**How to tune the lattice parameter a of LaFeAsO (P4/nmm) through the pressure**

Here we search for the pressure that gives LaFeAsO (P4/nmm) a lattice parameter a of 3.94 Å, to within 0.01 Å. The calculations are done with r2SCAN, using VASP. To answer this, we work with a short list of settings: 0, 4, 8, 12 and 16 GPa. No other settings can be used for the runs.

We begin at 0 GPa. This first run gives 3.99 Å. Let us use what we know from physics. The current value is too high, and pressure usually shortens the lattice parameters. That points us toward 8 GPa, and the calculation gives 3.94 Å. This is close enough to the target of 3.94 Å, so the search ends after two runs.